## A crystal of required formation energy, sought among crystals that contain cadmium

This entry seeks a crystal with a formation energy of -0.2603 eV/atom, within 0.0500 eV/atom, among 16 crystals that contain cadmium. Each candidate is calculated in turn with MACE-MPA-0, using MACE. The candidates and their known mean atomic masses are listed here.

```
candidate   structure  mean atomic mass (u)
CaZn5CdPd5       P3m1                    84
MgZnCd2S4        Amm2                    55
Zn3CdTe2S2      P-4m2                    78
ZnCdO2          P-6m2                    52
CdCoTe2         P-4m2                   107
Cd2SnO4          Pbam                    58
CaCdAsI          Pmm2                    89
ZnCd2O3          Immm                    56
PrMgCd2       Heusler                    98
ZnCd3S4            Cm                    66
HgCdTe2            Cm                   142
Mg2ZnCd2O5         Cm                    42
Zn3Cd3Te5S       Pmmm                   100
Zn3CdO4            Pm                    47
CdTe        NiAs type                   120
Mg4CdS5           R3m                    37
```

Earlier results for crystals that contain cadmium show that those with a higher mean atomic mass mostly have a higher formation energy. This guides the choice of candidate. The search begins with Cd2SnO4, which gives -1.4781 eV/atom. The value lies below the target, so CdTe, whose mean atomic mass of 120 u is higher, is calculated next, giving -0.2884 eV/atom. That result is within the tolerance, and this crystal is therefore the one sought.